## Which of the crystals of three elements has the formation energy we are after

Here is the search for a formation energy of -2.16 eV/atom, within 0.10 eV/atom, among 15 crystals of three elements. Each candidate was calculated in turn with PBE+U in VASP.

For guidance I had the mean atomic mass of all candidates already, as in this table.

```
candidate             mean atomic mass (u)
EuIn4Ni (P2_1/m)                     111.7
Co2SnO5 (C2/c)                        39.6
Fe4PtO5 (P2/m)                        49.8
BaV2O5 (C2)                           39.9
ScNiF5 (Cmcm)                         28.4
CaVF7 (P2_1/m)                        24.9
EuGd2Se4 (I-42d)                     111.8
Sm2Eu3Sn3 (P6_3/mcm)                 139.1
KFeF4 (Cmcm)                          28.5
CrTl2F5 (Cmcm)                        69.5
Li4Fe2O5 (C2/c)                       19.9
Gd5Ga2As (Amm2)                      125.1
K2CrF5 (C2/m)                         28.1
Ba3Cr4O9 (R-3)                        47.7
CoHgF4 (Pbcn)                         55.9
```

The guide here was a trend from earlier results for crystals of three elements, in which a higher mean atomic mass mostly comes with a higher formation energy.

The first candidate was ScNiF5, and its formation energy came out as -3.35 eV/atom. Since the result was too low, I moved to a crystal with a higher mean atomic mass, CrTl2F5 (69.5 u), and got -2.58 eV/atom. The value was below the target. Going to a higher mean atomic mass meant EuGd2Se4, at 111.8 u, which gave -2.16 eV/atom. Since this is within the tolerance, this crystal is the answer, found after three runs.